## Tuning the density of states near the Fermi level of ZrHf (R-3m) by thickness of a film with (10-10) faces

Question: at which thickness of a film with (10-10) faces does the density of states near the Fermi level of ZrHf (R-3m) reach 1.252 states/eV per atom, within 0.020 states/eV per atom? The answer is obtained from PBEsol calculations in Quantum ESPRESSO. Calculations are available only at 3.6, 4.5, 5.4 and 6.3 Å.

The first run, at 4.5 Å, gives 1.688 states/eV per atom. Above target, direction unknown. A second run at 5.4 Å gives 1.315 states/eV per atom. The last step went in the right direction but not far enough. The next run, at 6.3 Å, gives 1.257 states/eV per atom. This is within the tolerance of the target, and the search ends.